## Biaxial strain in the (110) plane as a route to a target volume per atom in IrMo3 (Pm-3n)

Calculations with r2SCAN in VASP 6.6.1 are used to find at which biaxial strain in the (110) plane the volume per atom of IrMo3 (Pm-3n) comes to 15.616 Å³, within 0.020 Å³. Runs could be performed at -1.5, -0.75, 0, +0.75 and +1.5 % and at no other settings.

The first run, at -0.75 %, gives 15.269 Å³.

The value so far was too low. Since stretching a crystal usually gives it more volume, the next run moved to 0 %, which gave 15.383 Å³.

By a linear estimate from the last two runs, the target lies at about +1.53 %. At +1.5 %, the nearest setting available, the value is 15.622 Å³.

The result falls within the tolerance, which concluded the search.

Below, each of the runs described in this section is listed in the order in which it was made.

```json
[
  {"strain (%)": -0.75, "volume per atom (Å³)": 15.269},
  {"strain (%)": 0, "volume per atom (Å³)": 15.383},
  {"strain (%)": 1.5, "volume per atom (Å³)": 15.622}
]
```